We searched 13 crystals of space group P6_3/mmc for a linear thermal expansion coefficient at 300 K of 33.1 ×10⁻⁶/K within 1.0 ×10⁻⁶/K, calculating one candidate at a time with PET-OMAD-S in UPET. Each candidate's bulk modulus, from earlier calculations:

| candidate | bulk modulus (GPa) |
|---|---|
| K3As | 13 |
| YCuO2 | 124 |
| BaMg2 | 21 |
| BaLiBi | 27 |
| BaLiSb | 31 |
| BaLiAs | 36 |
| Li3N | 70 |
| ScInO3 | 159 |
| GaCuO2 | 162 |
| SrAuSb | 53 |
| BaLiP | 39 |
| Li3As | 34 |
| GaAuO2 | 167 |

Earlier results for crystals of space group P6_3/mmc show that those with a higher bulk modulus mostly have a smaller linear thermal expansion coefficient at 300 K, which guides the choice. We start with K3As, which gives 40.1 ×10⁻⁶/K. Above the target, hence SrAuSb next, whose bulk modulus of 53 GPa is higher. Result: 11.8 ×10⁻⁶/K. From a straight line through the last two points, the bulk modulus should be near 23 GPa. We choose BaMg2, with 21 GPa, and obtain 33.1 ×10⁻⁶/K. The result is within tolerance, so this is the crystal sought, and the search ends after three runs.